Biaxial strain in the (001) plane required for a given density of Co2SiO4 (spinel)

For Co2SiO4 (spinel), the biaxial strain in the (001) plane is varied until the density equals 5.20 g/cm³ within 0.02 g/cm³. Each run uses PBE in Quantum ESPRESSO. Only the settings -3, -1.5, 0, +1.5 and +3 % are accessible to the calculations.

Run 1 is made at 0 %. Result: 5.13 g/cm³. The current value is too low. Since stretching a crystal usually lowers its density, the next run moves to −1.5 %, which gives 5.21 g/cm³. The result matches 5.20 g/cm³ within the tolerance. The search ends here. By interpolation, the value would equal 5.20 g/cm³ exactly at about −1.31 %.